Problem: which of 10 crystals that contain cadmium has a formation energy of −1.9007 eV/atom, within 0.0700 eV/atom? I calculate the formation energy with SevenNet-l3i5 in SevenNet 0.13.0, one candidate at a time.

The table lists the mean atomic mass, which I already have for all candidates.

```
candidate            mean atomic mass (u)
Cd5Te4S (R3m)                         110
CdPbS2 (R3m)                           96
Zr4Ti4CdAg3 (I4mm)                     83
Cd6Sb3As (R-3m)                       111
MgCdSn2O6 (R3)                         47
Cd4SiGeO8 (P3m1)                       48
Cd6TeSe2S3 (P4/mmm)                    88
Mg2ZnCdO4 (C2/m)                       36
CdPt3 (Cu3Au type)                    174
Cd2SeS (R-3m)                          84
```

Earlier results for crystals that contain cadmium show that those with a higher mean atomic mass mostly have a higher formation energy. I use this to choose the next candidate.

The first candidate is Zr4Ti4CdAg3. Its formation energy is −0.0990 eV/atom. The result is above the target. Next I try Mg2ZnCdO4, whose mean atomic mass is lower (36 u), and obtain −1.8872 eV/atom. The result is within the tolerance, so this is the crystal I wanted.